We want the pressure at which Al2B3P2N3 (Cm) has a lattice parameter c of 7.4761 Å, to within 0.0100 Å, and we find it with PBE calculations in the unnamed plane-wave code. The possible settings are 0, 5, 10, 15 and 20 GPa. Runs at other values are not an option.

The first run, at 0 GPa, gives 7.5752 Å. Physics gives a clear hint here, since pressure usually shortens the lattice parameters. As the value so far is too high, the next step is 5 GPa, which yields 7.5194 Å. The last two runs, joined by a straight line, reach the target at roughly 8.9 GPa. So the next run is at 10 GPa, the nearest setting available, giving 7.4695 Å. This meets the target of 7.4761 Å within the tolerance, so no further runs are needed. In all, the search took three runs.